### A target volume per atom for Al4Ni (C2/m) and the pressure that yields it

The volume per atom of Al4Ni (C2/m) depends on the pressure. We look for the pressure that gives 14.28 Å³, within 0.08 Å³. For this we run LDA calculations in VASP. The calculations can be done only at 0, 5, 10 and 15 GPa.

At 5 GPa, the first run gives 13.56 Å³. The result so far is too low. We know that pressure lowers the volume per atom. So the next run uses 0 GPa. It gives 14.27 Å³. The search ends here. At 0 GPa the value is 14.27 Å³, which meets the target of 14.28 Å³. It took two runs.